Selecting from crystals of space group Pm-3m by Debye temperature

Which of 10 crystals of space group Pm-3m has a Debye temperature of 176.4 K, within 10.0 K? The Debye temperature is calculated with PBEsol in VASP, one candidate at a time.

The volume per atom of each candidate is known from earlier calculations:

<table>
<tr><th>candidate</th><th>volume per atom (Å³)</th></tr>
<tr><td>Li3BrO</td><td>12.210</td></tr>
<tr><td>La3PbTe4</td><td>33.147</td></tr>
<tr><td>Hf3PbB</td><td>19.052</td></tr>
<tr><td>Sr3CaF8</td><td>15.310</td></tr>
<tr><td>RbAg3Cl4</td><td>23.449</td></tr>
<tr><td>ZnCu3O4</td><td>9.279</td></tr>
<tr><td>Y3AlP4</td><td>21.015</td></tr>
<tr><td>Sc3SnC</td><td>18.036</td></tr>
<tr><td>Sc3AlN4</td><td>10.609</td></tr>
<tr><td>Ta3AlC</td><td>15.389</td></tr>
</table>

Earlier results for crystals of space group Pm-3m show that those with a larger volume per atom mostly have a lower Debye temperature. This guides the choice of the next candidate.

For a start, Hf3PbB is taken. Its Debye temperature is 291.1 K.

Too high. The search moves to a larger volume per atom and takes Y3AlP4 (21.015 Å³). Its result is 428.8 K.

For Y3AlP4 the value went the wrong way, contrary to the rule of thumb. The volume per atom alone does not decide the outcome, and the search continues. Since the value is too high, La3PbTe4 is chosen next for its larger volume per atom, 33.147 Å³. It gives 182.5 K.

The result meets the target value 176.4 K. This crystal is the one sought, found after three runs.